### Screening crystals of space group Cm by density of states near the Fermi level

We look for a crystal among 9 crystals of space group Cm with a density of states near the Fermi level of 0.9 states/eV per atom, to within 0.1 states/eV per atom. Each candidate is calculated separately, using LDA in VASP.

We start from the volume per atom of the candidates, taken from earlier calculations and collected in the table below.

| candidate | volume per atom (Å³) |
|---|---|
| TaW3Si5 | 14.15 |
| Co4Ni2Ir | 10.66 |
| Fe2NiCu | 10.54 |
| ZrWN | 13.32 |
| TiWN | 11.66 |
| Al3CuAg | 14.76 |
| HfWN | 13.02 |
| V2CoSe2S2 | 14.49 |
| Ba2Sn2Te3Se3 | 32.83 |

The search is guided by a trend seen in earlier results for crystals of space group Cm. Those with a larger volume per atom mostly have a lower density of states near the Fermi level.

The search begins with ZrWN, whose density of states near the Fermi level is 0.3 states/eV per atom. Since the value is too low, we pick Fe2NiCu, whose volume per atom is smaller at 10.54 Å³. The calculation gives 1.0 states/eV per atom. Since this matches 0.9 states/eV per atom within the tolerance, the search ends with this crystal.